Calculations with LDA in Quantum ESPRESSO are used to find the shear strain between [010] and [100] at which the effective electron mass of Ba2ZrTiO6 (Amm2) comes to 0.716 mₑ, within 0.005 mₑ. For this question the available settings are 0, +1.12, +2.25 and +3.38 %. No other values can be computed.

At 0 %, the first run yields 0.633 mₑ.

The search began at the edge of the available settings, where the result came out too low. This leaves one direction open, and the run with +1.12 % gives 0.668 mₑ.

Following a straight line through the last two runs, the target lies near +2.7 %. The next run uses +2.25 %, the nearest setting, and gives 0.714 mₑ.

This is close enough to the target to fall within the tolerance, and the search finishes with three runs.